Finding a crystal with a target change in volume per atom among point defects in crystals that contain platinum

The question here is which of 13 point defects in crystals that contain platinum has a change in volume per atom of 1.6 %, within 0.3 %. The change in volume per atom was calculated with PBE+D3(BJ) in VASP 6.6.1, for one candidate at a time.

The table below gives the distance to the site's neighbours for each candidate, as obtained in earlier calculations.

| candidate | crystal structure | defect | mean distance to neighbours (Å) |
|---|---|---|---|
| Pt5Te2Se3S5 | Cm | 10% Bi | 2.8475 |
| PtSnS4 | P-3m1 | Sb-doped, +2% biaxial strain in the (0001) plane, cell of 24 atoms | 2.6399 |
| PtSnSe4 | P-3m1 | 25% P | 2.3995 |
| Pt2TeSeS2 | Pm | Br-doped, cell of 24 atoms | 2.6726 |
| HfPt2Te5Se | P3m1 | Bi-doped, cell of 36 atoms | 2.7807 |
| TaPtSeS3 | P3m1 | Cl-doped, cell of 24 atoms | 2.5216 |
| Pt2Se3S | P3m1 | P-doped, cell of 24 atoms | 2.4316 |
| PdPtTe2S2 | Pm | Cl-doped, cell of 24 atoms | 2.5323 |
| PtSn3Se2S6 | Cm | Cl-doped, cell of 24 atoms | 2.7290 |
| PtSn2Se5S | Cm | 6.67% As | 2.6502 |
| Pt2SnSe6 | C2/m | Br-doped, cell of 27 atoms | 2.6749 |
| PtSnSe3S | P3m1 | Br-doped, cell of 24 atoms | 2.8911 |
| PtTeS | P3m1 | 16.7% Sb | 2.6519 |

The choice is guided by earlier results for point defects in crystals that contain platinum: those with a larger distance to the site's neighbours mostly also have a larger change in volume per atom.

A first calculation for PtSn2Se5S with 6.67% As gives -2.3 %. Too low a value calls for a larger distance to the site's neighbours. The next candidate is Pt5Te2Se3S5 with 10% Bi, at 2.8475 Å, and it gives 5.4 %. Fitting a straight line to the last two results gives a distance to the site's neighbours of about 2.7501 Å for the target. The next candidate is Cl-doped PtSn3Se2S6 (2.7290 Å), the nearest one remaining, which gives -0.1 %. From the last two results, a straight line suggests a distance to the site's neighbours of about 2.7656 Å. The nearest candidate still available is Bi-doped HfPt2Te5Se, with 2.7807 Å, and its result is 0.4 %. We ended the search at this point. Both the values obtained so far and the rule used to pick candidates indicate that the wanted crystal should have a distance to the site's neighbours between 2.7807 Å and 2.8475 Å. No candidate left untried lies in this window. The nearest value came from Bi-doped HfPt2Te5Se (0.4 %).